## Finding the pressure that gives ZrAl3 (I4/mmm) the wanted mean nearest-neighbour distance

I want to know at which pressure the mean nearest-neighbour distance of ZrAl3 (I4/mmm) comes to 2.74 Å, within 0.01 Å. To find out, I run PBEsol calculations in VASP 6.6.1. For this question, I am limited to 0, 5, 10 and 15 GPa.

I begin at 15 GPa, which gives 2.72 Å. My result is too low at this point. Since pressure usually brings the atoms closer together, the next setting should be 10 GPa. It gives 2.75 Å. That meets the target: at 10 GPa the value is 2.75 Å.